# Which of the crystals that contain sulfur has the effective hole mass I want?

Among 9 crystals that contain sulfur I want to find one with an effective hole mass of 0.295 mₑ, within 0.020 mₑ. The effective hole mass is computed with optB88-vdW in VASP for one candidate after another. The crystal structures had been relaxed beforehand with a different method, PBEsol. Earlier calculations give me the minimum direct gap for each candidate, as follows.

```
candidate  structure  minimum direct gap (eV)
VCu3S4         P-43m                     1.40
Li4SiCS6          C2                     1.57
Cu4SiCS6          C2                     0.83
TaCu3S4        P-43m                     2.37
NaNbS2      P6_3/mmc                     1.43
NbCu3S4        P-43m                     2.12
Mg2Cd2SO3     P4/mmm                     1.64
Mg3Te2S        P-3m1                     1.35
MgCu2SnS4        I-4                     0.38
```

I rely on a pattern seen earlier for crystals that contain sulfur: those with a larger minimum direct gap mostly show a larger effective hole mass.

For NbCu3S4, the first candidate, I find 0.774 mₑ. Too high, then. I move to Cu4SiCS6, whose minimum direct gap is smaller at 0.83 eV, and get 0.645 mₑ. That is too high, so I turn to a crystal with a smaller minimum direct gap: MgCu2SnS4, at 0.38 eV. It gives 0.296 mₑ. This is near enough to 0.295 mₑ, and I take this crystal as the one sought.